# Crystals that contain iron screened for a given net spin moment per atom

The aim was to find which of 11 crystals that contain iron had a net spin moment per atom of 0.946 μB, within 0.060 μB. The net spin moment per atom was calculated for one candidate at a time with PBE in VASP.

Values of the density of states near the Fermi level from earlier calculations are given below for all candidates.

| candidate | structure | DOS within 0.2 eV of the Fermi level (states/eV per atom) |
|---|---|---|
| FeAgTeO | R3m | 0.73 |
| Cr2FeSe2S2 | C2/m | 0.56 |
| Fe2Co7Pt | P3m1 | 1.07 |
| GaFe2Co | P4/mmm | 0.75 |
| Ca2NbFeO6 | Amm2 | 0.27 |
| FeNiGe | P6_3/mmc | 1.03 |
| FeMo | R-3m | 1.26 |
| CdFe4PbB4 | Cmmm | 0.57 |
| LuFeC2 | Amm2 | 0.53 |
| Mn2FeSn | Ama2 | 0.90 |
| Fe3Pd2 | P4/mmm | 0.75 |

For crystals that contain iron, a higher density of states near the Fermi level had mostly gone with a larger net spin moment per atom in earlier results, and this was used to decide which candidate to try. The search began with Fe2Co7Pt, which gave 1.680 μB. This was too high, so a crystal with a lower density of states near the Fermi level came next: FeAgTeO, whose density of states near the Fermi level was 0.73 states/eV per atom. It gave 0.945 μB. That result was within the tolerance, and the search among the crystals ended with this one.